**Search over biaxial strain in the (110) plane for a prescribed strain normal to the plane of SnO2 (rutile)**

This section describes a search for the biaxial strain in the (110) plane that brings the strain normal to the plane of SnO2 (rutile) to 0.72 %, within 0.07 %. All runs use LDA in CP2K 2026.2. Runs can be carried out at -2, -1, +1 and +2 % only.

An initial calculation at +1 % yields -0.34 %. At this stage the result is too low. It is known that a crystal that is stretched in a plane usually gets thinner across it. The search therefore moves to -1 %, where the calculated value is 0.35 %. A straight line through the last two runs reaches the target at about -2.1 %. The nearest available setting is -2 %, which gives 0.70 %. The result at -2 %, 0.70 %, lies within the tolerance, and the search ends after three runs.